Among 10 films that contain nitrogen, the aim was to find one whose ionisation energy is 3.642 eV, give or take 0.090 eV. Each candidate was calculated in turn with PBEsol, using Quantum ESPRESSO. The table below gives the mean nearest-neighbour distance for each candidate, taken from earlier calculations.

```
candidate	crystal structure	film	mean nearest-neighbour distance (Å)
Sc3AlN4(010)	P2_1/m	4.6 Å	1.9658
YSc2InN4(100)	I-4m2	9.2 Å	2.2070
ZnSiN2(11-20)	P3m1	9.1 Å	1.7635
Al2PN(11-20)	P3m1	8.6 Å	1.9786
HfNbNO3(100)	P2_1	5.0 Å	1.9516
Sc2AlGaN4(110)	P4/mmm	4.3 Å	2.0448
YAl2InN4(11-20)	R3m	7.8 Å	2.0431
GaInN2(11-20)	P3m1	6.7 Å	1.9419
Ca2IN(11-20)	R-3m	3.8 Å	2.4602
Li3Mg4AgN4(101)	–	12 Å, Ag at the surface	2.1077
```

Within films that contain nitrogen, earlier results point to a lower ionisation energy for those with a larger mean nearest-neighbour distance in most cases, so I used that as a guide. First up was YAl2InN4(11-20), at 4.011 eV. Since the result is above the target, I picked Li3Mg4AgN4(101), whose mean nearest-neighbour distance is larger, at 2.1077 Å. It came out at 3.201 eV. A linear estimate from the last two points suggests a mean nearest-neighbour distance of roughly 2.0725 Å. The closest remaining candidate is Sc2AlGaN4(110) at 2.0448 Å, which gave 3.722 eV. So this is the crystal in question, and the search ended after three runs.